LaS (rock salt): finding the right share of S replaced by Te for a target density of states near the Fermi level

We want the density of states near the Fermi level of LaS (rock salt) at 0.569 states/eV per atom, within 0.006 states/eV per atom, and need the share of S replaced by Te that gets us there. Method: PBEsol, program: VASP. The available settings are limited to 0, 25, 50, 75 and 100 %, and the answer must be sought among these.

Run 1 at 0 % gives 0.526 states/eV per atom. Since the first run already used an extreme setting and its value was too low, the search can only move one way. 25 % is next and gives 0.571 states/eV per atom. That is within the tolerance, so the search stops here after two runs. Between the runs, interpolation gives about 23.9 % for exactly 0.569 states/eV per atom.